Using UPET 0.3.1 and PET-OMAD-S, a series of runs was performed on Ba2ZrTiO6 (P4/mmm) to locate the pressure at which its density equals 6.32 g/cm³ within 0.01 g/cm³. Calculations are available only at 0, 1.5, 3, 4.5 and 6 GPa.

The search begins at 0 GPa, where the result is 6.21 g/cm³. So far the value is too low. It is known that pressure raises the density. The search therefore continues with 1.5 GPa, and the result is 6.27 g/cm³.

The last two runs, joined by a straight line, point to approximately 2.8 GPa. At 3 GPa, the closest available setting, the value is 6.32 g/cm³. The tolerance is satisfied with this run, which concludes the search after three runs.